# Mean nearest-neighbour distance of Na2WO4 (spinel) as a function of biaxial strain in the (001) plane

This search looks for the biaxial strain in the (001) plane that gives Na2WO4 (spinel) a mean nearest-neighbour distance of 1.990 Å, with a tolerance of 0.001 Å. All runs use MACE-MPA-0 in MACE 0.3.16. The available settings are limited to 0, +0.8, +1.6 and +2.4 %.

The first run, at 0 %, gives 1.997 Å. With the extreme setting, the first result was too high. The search therefore continued on the one remaining side with +0.8 %, which gave 1.994 Å. By a straight line through the two latest values, the target lies at about +1.87 %. At +1.6 %, the nearest setting, the result is 1.991 Å. The value is close enough to the target, so no further run is needed. The search took three runs.

The following table gives every run described above, in order of execution.

```
strain (%)  mean nearest-neighbour distance (Å)
0                                         1.997
0.8                                       1.994
1.6                                       1.991
```